At which biaxial strain in the (11-20) plane does the maximum zone-centre phonon frequency without LO shift of ZrN (NiAs type) reach 649.2 cm⁻¹, within 2.0 cm⁻¹? I answer this with r2SCAN calculations in VASP 6.6.1. I can only run the calculations at -1.5, -1, -0.5 and 0 %, so the answer must be picked from these settings.

I begin with 0 %, which yields 622.5 cm⁻¹. Because the first setting was already the last one available in its direction, a value that is too low leaves me with one side to search. I pick -0.5 % and obtain 632.3 cm⁻¹. I fit a straight line to the last two runs and read off about -1.36 %. The run at -1.5 %, the nearest available setting, gives 656.0 cm⁻¹. A straight line through the last two runs reaches the target at about -1.21 %. The nearest setting available is -1 %, and it gives 644.1 cm⁻¹. The target of 649.2 cm⁻¹ falls between the results of the neighbouring settings -1.5 % and -1 %, and neither lies within the tolerance. So I end without a match and note -1 % as the closest, with 644.1 cm⁻¹. Drawing a straight line between the two results, I estimate about -1.21 %.